Which of the crystals of space group R-3m that contain carbon has the wanted density of states near the Fermi level?

I have 8 crystals of space group R-3m that contain carbon to choose from and want one with a density of states near the Fermi level of 0.30 states/eV per atom, within 0.01 states/eV per atom. The density of states near the Fermi level is calculated with RPBE in VASP, candidate by candidate. All structures come from an earlier relaxation with PBEsol. The following list shows the mean atomic mass of all candidates, which is available before the search begins.

```
candidate  mean atomic mass (u)
Ti5CN4                       31
TiTaC2                       63
Ti2CN                        30
Ta2NbW2C5                    88
ZrTaC2                       74
TiWC2                        64
HfTaC2                       96
ScTiC2                       29
```

Among crystals of space group R-3m that contain carbon, a higher mean atomic mass mostly goes with a lower density of states near the Fermi level, as earlier results show. This tells me which candidate to try. The first candidate is ZrTaC2. Its density of states near the Fermi level comes out as 0.28 states/eV per atom. That is too low, so I turn to a crystal with a lower mean atomic mass: TiWC2, whose mean atomic mass is 64 u. It gives 0.31 states/eV per atom. That matches the target of 0.30 states/eV per atom, and I stop after two runs.